The aim is a lattice parameter a of 5.21 Å for SrSnS3 (Amm2), within 0.01 Å, by changing the pressure. Each setting was calculated with PET-OMat-S, using UPET. Keep in mind that we can only run the calculations at 0, 1.5, 3 and 4.5 GPa, so the answer has to be one of those settings.

Starting at 3 GPa, the value is 5.18 Å. The current result is too low, and pressure usually shortens the lattice parameters. Putting those two together, the next setting to try was 1.5 GPa. It gave 5.21 Å. That is within the tolerance, so the search stops here.